Calculations with PBEsol in GPAW are made one candidate at a time, to find which of 8 films with (11-20) faces has a surface energy of 0.381 J/m², within 0.050 J/m².

Previous calculations supply the mean nearest-neighbour distance for all of the candidates, collected here.

| candidate | crystal structure | film | mean nearest-neighbour distance (Å) |
|---|---|---|---|
| NaCrS2(11-20) | P-3m1 | 5.3 Å | 2.357 |
| KLiNb2Se4(11-20) | P-3m1 | 3.5 Å | 2.616 |
| RhRu(11-20) | WC type | 4.0 Å | 2.464 |
| CoAg(11-20) | R-3m | 8.0 Å | 2.477 |
| Cs2O(11-20) | R-3m | 6.2 Å | 2.617 |
| NbSiGeC(11-20) | P3m1 | 5.5 Å | 2.068 |
| HgCdTe2(11-20) | P3m1 | 4.6 Å | 2.726 |
| SiGe2Pb(11-20) | R3m | 4.2 Å | 2.470 |

Guided by earlier results for films with (11-20) faces, the search relies on the finding that those with a larger mean nearest-neighbour distance mostly show a lower surface energy. Starting with HgCdTe2(11-20), the calculation gives 0.178 J/m². Since the value is below the target, Cs2O(11-20) follows, its mean nearest-neighbour distance of 2.617 Å being smaller. It returns 0.223 J/m². To bring the value up, a crystal with a smaller mean nearest-neighbour distance is chosen: KLiNb2Se4(11-20), at 2.616 Å. It gives 0.925 J/m². After three runs, the search ends without a match. Judging by the results so far and the rule that steered the search, the crystal being sought should have a mean nearest-neighbour distance between 2.616 Å and 2.617 Å, yet none of the untried candidates falls in that range. The nearest result came from Cs2O(11-20), at 0.223 J/m².